Calculations with PBEsol in VASP 6.6.1 are used to identify which of 11 crystals of space group P4/mmm has a mean nearest-neighbour distance of 2.13 Å, within 0.04 Å. The candidates are treated one at a time.

The mean atomic mass of each candidate is already known and is listed below.

```
candidate,mean atomic mass (u)
Ni4Cu5Pt,74.76
AgInTe2,119.47
SnPb3Te3S,144.40
Ti3Zn5,58.81
In4CuPd,104.87
AgBiS2,95.24
Fe6CoGe,58.33
ZnAg,86.62
Ca2ScVO6,27.20
Sr3Hf2SnO9,58.84
ZnSiBi2,127.86
```

The choice is guided by earlier results for crystals of space group P4/mmm, in which those with a higher mean atomic mass mostly also have a larger mean nearest-neighbour distance.

The first crystal calculated is Ni4Cu5Pt, with the result 2.44 Å.

With the value too high, Fe6CoGe is chosen next for its lower mean atomic mass of 58.33 u. Its result is 2.43 Å.

This is too high, so a crystal with a lower mean atomic mass is taken next: Ca2ScVO6, whose mean atomic mass is 27.20 u. It gives 2.04 Å.

The search ends here without a match. Taken together with the guiding rule, the results so far place the mean atomic mass of the wanted crystal between 27.20 u and 58.33 u, yet none of the untried candidates falls in this interval. The closest result, obtained after three runs, was that of Ca2ScVO6, at 2.04 Å.